Target: a shear modulus of 73.1 GPa ± 4.0 GPa, sought among 12 crystals of space group P4/mmm. Each candidate is a separate SevenNet-0 calculation in SevenNet 0.13.0. The candidates and their mean nearest-neighbour distances, as obtained in earlier calculations, are as follows:

<table>
<tr><th>candidate</th><th>mean nearest-neighbour distance (Å)</th></tr>
<tr><td>TiAl2Ag</td><td>2.81</td></tr>
<tr><td>Al2CuIr</td><td>2.62</td></tr>
<tr><td>CaSnSO2</td><td>2.30</td></tr>
<tr><td>LiNiO2</td><td>1.95</td></tr>
<tr><td>CrNi2Mo</td><td>2.53</td></tr>
<tr><td>ZrTi2NbN4</td><td>2.17</td></tr>
<tr><td>Mn5Ni4Pt</td><td>2.54</td></tr>
<tr><td>Ca2SbF</td><td>2.65</td></tr>
<tr><td>BaSrTiRuO6</td><td>2.15</td></tr>
<tr><td>Co6WMo</td><td>2.54</td></tr>
<tr><td>ZrHfCd2O6</td><td>2.22</td></tr>
<tr><td>LuAl2BiO6</td><td>2.02</td></tr>
</table>

Earlier work on crystals of space group P4/mmm suggests that their mean nearest-neighbour distances and shear moduli mostly move in opposite directions, a larger mean nearest-neighbour distance going with a lower shear modulus. That guided the selection here.

ZrTi2NbN4 is calculated first and gives 114.8 GPa. Too high. Moving to a larger mean nearest-neighbour distance, the search takes CrNi2Mo, at 2.53 Å, which returns 76.4 GPa. That matches 73.1 GPa closely enough, so the search stops after two runs.